Which of 12 crystals that contain silver reaches an elastic constant C12 of 43.22 GPa, within 3.00 GPa? We compute candidates one by one using PET-OMAD-S in UPET.

Earlier calculations supply the formation energy of the candidates. They appear in the following table.

```
candidate            formation energy (eV/atom)
TaAgP2 (R-3m)                            -0.179
Ag3BrCl2 (I4/mmm)                        -0.398
GaAgSiSe4 (I-4)                          -0.418
InAgAu4 (R3)                             -0.096
CuAg2PS4 (I-4)                           -0.239
AlAg (NiAs type)                         -0.093
MgAg2Au (Heusler)                        -0.225
Ag2SnPbTe4 (I-4)                         -0.052
AlAgSe2 (I-42d)                          -0.568
LaAg2 (cubic Laves)                      -0.268
Ag4Au (R-3m)                             -0.017
Cu2AgAu (P4/mmm)                          0.001
```

For crystals that contain silver, earlier results link a higher formation energy to a higher elastic constant C12 in most cases. That guides which candidate comes next.

We start with CuAg2PS4 and get 69.22 GPa. Since the value is too high, we try GaAgSiSe4, which has a lower formation energy (-0.418 eV/atom). Result: 18.56 GPa. A straight line through the last two results puts the target at a formation energy of about -0.331 eV/atom. Of the candidates left, LaAg2 comes nearest (-0.268 eV/atom) and gives 60.69 GPa. We fit a straight line to the last two results and find a formation energy of about -0.330 eV/atom. Among the rest, Ag3BrCl2 (-0.398 eV/atom) is nearest. It gives 53.09 GPa. End of search: four runs give no match. Going by the rule and the results, the wanted crystal needs a formation energy from -0.418 eV/atom to -0.398 eV/atom. The remaining candidates all lie outside that window, and Ag3BrCl2 comes closest with 53.09 GPa.